**Finding a crystal with a target volume per atom among crystals that contain silicon**

Here the search runs over crystals, not settings: 9 crystals that contain silicon, each calculated in turn with PET-OMat-S in UPET 0.3.1, until one has a volume per atom of 15.64 Å³ within 0.20 Å³.

Here are the candidates with their known mean atomic mass:

```
candidate,structure,mean atomic mass (u)
Ni2Si,Pnma,48.5
TiTaSi2Ge2,F222,71.7
Mn5SiB2,I4/mcm,40.5
CoPtSi2Ge2,R-3m,75.9
Co2NiRuSi8,I4/mmm,41.9
Fe2Ni2Ir5Si,P4/mmm,121.8
CoPtSiGe,Pm,88.7
ZrTaCo4Si4,Cmmm,62.0
Co3NiSi8,Cmmm,38.3
```

Earlier results for crystals that contain silicon show that those with a higher mean atomic mass mostly have a larger volume per atom. We use this to guide the choice. The calculation for Co3NiSi8, the first candidate, gives 12.85 Å³. The result is below the target, so we move to a higher mean atomic mass. The crystal CoPtSi2Ge2, at 75.9 u, gives 15.66 Å³. So this is the crystal we wanted, found after two runs.